**Selecting from crystals that contain phosphorus by volume per atom**

Target: volume per atom of 11.3 Å³ ± 0.6 Å³ among 10 crystals that contain phosphorus. Candidates are calculated one by one with MACE-MPA-0 in MACE. The table lists the mean atomic mass, known beforehand, for each candidate.

| candidate | mean atomic mass (u) |
|---|---|
| Ba2VPN4 (P4mm) | 51.6 |
| Al6SbAs2P3 (C2) | 43.9 |
| Ga4SbAs2P (Pm) | 72.7 |
| Mg2P2O7 (C2/m) | 20.2 |
| K2MnPI (Ima2) | 58.2 |
| AlGaIn2P4 (R3m) | 56.3 |
| CsNaCd8P6 (Pmmm) | 77.6 |
| Ca3AsPO8 (R3m) | 27.2 |
| AlPSe4 (I-4) | 62.3 |
| GaP (NiAs type) | 50.3 |

Earlier results for crystals that contain phosphorus show that those with a higher mean atomic mass mostly have a larger volume per atom. This guides the choice of the next candidate.

The search starts at Ca3AsPO8, which gives a volume per atom of 12.5 Å³.

Above target. Next is Mg2P2O7, with a lower mean atomic mass of 20.2 u: 11.0 Å³.

The result is close enough to 11.3 Å³, and the search ends with this crystal.